### Matching a target mean nearest-neighbour distance across crystals of three elements

For 11 crystals of three elements, LDA calculations in VASP determine the mean nearest-neighbour distance one crystal at a time until one matches 2.164 Å within 0.030 Å.

Each candidate comes with a known mean atomic mass, listed below.

```
candidate         structure  mean atomic mass (u)
Ti3Co2Cu             P4/mmm                    54
Pd4Si3Ge                 Pm                    73
GdGaO3                  R3c                    55
Y4As2S3               P-6m2                    67
CaNbO3     cubic perovskite                    36
In2Cu3Ag3              Pmm2                    93
In3As2P                P3m1                    88
Sc3GaO6                  R3                    30
SnAs2O7              P2_1/c                    38
TaNb2P3                Immm                    77
TaNbGe                 P3m1                   115
```

Among crystals of three elements, a higher mean atomic mass mostly goes with a larger mean nearest-neighbour distance, according to earlier results. The search uses this to pick candidates.

The first candidate is Sc3GaO6, with a mean nearest-neighbour distance of 1.993 Å. That is too low, so the next candidate has a higher mean atomic mass: CaNbO3, at 36 u. It gives 2.157 Å. That matches the target of 2.164 Å within the tolerance, and the search ends after two runs.